Strain along [1-100] under uniaxial stress required for a given band gap of In4Se3S (P3m1)

Question: at which strain along [1-100] under uniaxial stress does the band gap of In4Se3S (P3m1) reach 1.040 eV, within 0.007 eV? Calculations with HSE06@PBE in GPAW 26.7.0 are used to answer it. All calculations start from structures relaxed earlier with PBE+D3(BJ). For this search, runs are limited to -1, -0.5, 0, +0.5 and +1 %.

The search starts at 0 %, which gives 1.024 eV. Too low. A second run at +1 % is needed to see which way the value moves. It gives 0.946 eV. The last step moved the value away from the target. The next run is at -0.5 %, on the other side, and gives 1.059 eV. Neither -0.5 % nor 0 % reaches the tolerance, although the target of 1.040 eV lies between their results and the two settings are neighbours. The search therefore ends without a match. Closest: 0 %, with 1.024 eV. By linear interpolation, the target would be reached at about -0.23 %.